Problem: for GaBP2 (R3m), which biaxial strain in the (0001) plane brings the mean nearest-neighbour distance to 2.0472 Å within 0.0010 Å? Each trial is a PBEsol calculation in VASP. Only the settings -4.5, -3, -1.5 and 0 % can be used for runs.

Run 1, at 0 %, gives 2.0682 Å. Because stretching a crystal usually moves its atoms apart, a result that is too high calls for -1.5 % next. It gives 2.0575 Å. The last two runs, joined by a straight line, meet the target at about -2.9 %. At -3 %, the nearest setting, the result is 2.0473 Å. This lies within the tolerance, so the search ends after three runs.

The table below collects each run in turn, from first to last.

| strain (%) | mean nearest-neighbour distance (Å) |
|---|---|
| 0 | 2.0682 |
| -1.5 | 2.0575 |
| -3 | 2.0473 |